# Finding the biaxial strain in the (0001) plane that gives WSe2 (P6_3/mmc) the maximum zone-centre phonon frequency without LO shift we want

The question here is simple: which biaxial strain in the (0001) plane gives WSe2 (P6_3/mmc) a maximum zone-centre phonon frequency without LO shift of 297.09 cm⁻¹, to within 0.70 cm⁻¹? We answer it step by step with PBE+D3(BJ) calculations in VASP. Each calculation has to use one of the settings listed here: 0, +1.5, +3 and +4.5 %.

The first run, at +1.5 %, gives 301.35 cm⁻¹. We are above the target, and we cannot tell from one result which way to go. A run at 0 % gives 305.52 cm⁻¹.

Using a linear estimate based on the last two runs, the target should lie at about +3.0 %. We try +3 %, the nearest available setting, which gives 296.66 cm⁻¹. That falls within the tolerance, and the search is complete.